**Selection of crystals that contain barium by isotopically pure lattice thermal conductivity at 300 K**

Calculations with PET-OMat-S in UPET 0.3.1 are made, one candidate after another, to find which of 12 crystals that contain barium reaches an isotopically pure lattice thermal conductivity at 300 K of 4.1 W/(m K) within 0.2 W/(m K). As a guide, the table below gives the mean atomic mass, which is known for every candidate:

\begin{tabular}{lr}
\hline
candidate & mean atomic mass (u) \\
\hline
BaZn2P2 (P-3m1) & 66.01 \\
BaCaLi2Sb2 (P-3m1) & 72.47 \\
BaF2 (fluorite) & 58.44 \\
Ba2MgTeO6 (Fm-3m) & 52.26 \\
Ba2TiSnO6 (P4mm) & 53.72 \\
Ba2TaAlO6 (Fm-3m) & 57.86 \\
BaSrTaAlO6 (F-43m) & 52.89 \\
Ba2SnO4 (I4/mmm) & 65.34 \\
Ba2ZrGeO6 (Fm-3m) & 53.45 \\
BaMg2AsP (P3m1) & 58.37 \\
BaCa2As2 (P-3m1) & 73.47 \\
BaS (rock salt) & 84.70 \\
\hline
\end{tabular}

Within crystals that contain barium, earlier calculations show that a lower isotopically pure lattice thermal conductivity at 300 K mostly accompanies a higher mean atomic mass. Candidates are chosen with this in mind. Starting with BaZn2P2, one obtains an isotopically pure lattice thermal conductivity at 300 K of 3.7 W/(m K). Being too low, this result points to a crystal with a lower mean atomic mass. The choice falls on Ba2SnO4 (65.34 u), which yields 4.0 W/(m K). This value agrees with the target of 4.1 W/(m K) within the tolerance, so this crystal is the one sought.